At what pressure is the volume per atom of HfTaNbN3 (Imm2) equal to 10.657 Å³, within 0.020 Å³? PBEsol calculations in VASP 6.6.1 give the answer. The available settings are 0, 4, 8 and 16 GPa, and no others can be run.

A run at 8 GPa yields 10.542 Å³.

4 GPa comes next, because pressure lowers the volume per atom and the value so far is too low. It gives 10.670 Å³.

Close enough to the target. Search finished after two runs.